# A target elastic constant C44 among crystals that contain indium

This section looks for a crystal among 15 crystals that contain indium whose elastic constant C44 is 43.57 GPa, within 4.00 GPa. Candidates are calculated one after another with MACE-MPA-0+D3(BJ) in MACE. The table below lists the mean nearest-neighbour distance of each candidate, taken from earlier calculations.

```
candidate   structure  mean nearest-neighbour distance (Å)
GaInTeSe        P-3m1                                 2.63
InSb         wurtzite                                 2.82
LiInO2           R-3m                                 2.21
Al2GaInN4       P-4m2                                 1.94
ScGa2InO6       P-3m1                                 1.99
GaIn3Se2S2       P3m1                                 2.56
AlGaInSb3        P3m1                                 2.68
YInO3             R32                                 2.20
InN          wurtzite                                 2.17
ScInN2           P3m1                                 2.11
Lu2GaInSe6      P-6m2                                 2.64
AlInTe2         P-6m2                                 2.71
AlInO3            R32                                 1.97
ScAlIn2O6       P-6m2                                 2.01
ScAlInN3         P3m1                                 2.17
```

For crystals that contain indium, earlier results suggest that the elastic constant C44 is mostly lower where the mean nearest-neighbour distance is larger. Candidates are chosen with this in mind. First in line is ScAlIn2O6, with an elastic constant C44 of 82.10 GPa. Too high. The search turns to YInO3, whose mean nearest-neighbour distance of 2.20 Å is larger, and finds 57.69 GPa. By a linear estimate from the last two results, the target corresponds to a mean nearest-neighbour distance of about 2.31 Å. Among those left, LiInO2 is nearest with 2.21 Å. It gives 40.17 GPa. This crystal is the one that was looked for, found after three runs.